Share of Cl replaced by Br required for a target formation energy in Cs6Cl4O (R-3c)

For Cs6Cl4O (R-3c), the share of Cl replaced by Br giving a formation energy of -1.938 eV/atom, within 0.005 eV/atom, is located through r2SCAN calculations in the unnamed code. Runs are possible only at 0, 25, 62.5, 75 and 100 %.

Run 1 is at 0 %: -1.966 eV/atom. The opening run at the end of the available range fell short of the target. With one side excluded, 62.5 % is tried next. It gives -1.903 eV/atom. The last two runs, joined by a straight line, meet the target at roughly 28 %. The next run is at 25 %: -1.937 eV/atom. With this result inside the tolerance, the search ends. It took three runs.

The following table summarizes each run in the sequence in which it was carried out.

```
share replaced (%)	formation energy (eV/atom)
0	-1.966
62.5	-1.903
25	-1.937
```